## Biaxial strain in the (0001) plane required for a target density in W4Se3S5 (P3m1)

For W4Se3S5 (P3m1), the biaxial strain in the (0001) plane giving a density of 9.114 g/cm³, within 0.010 g/cm³, was sought. The runs used GFN1-xTB in tblite. Runs were available for -1.5, -1, -0.5 and 0 %, and only for these.

The run at -0.5 % came first and yielded 8.961 g/cm³. The value so far was too low. Because stretching a crystal usually lowers its density, the next run used -1.5 %, which gave 9.115 g/cm³. The result lay within the tolerance of the target, so no further runs were made. An interpolation between the runs placed exactly 9.114 g/cm³ near -1.494 %.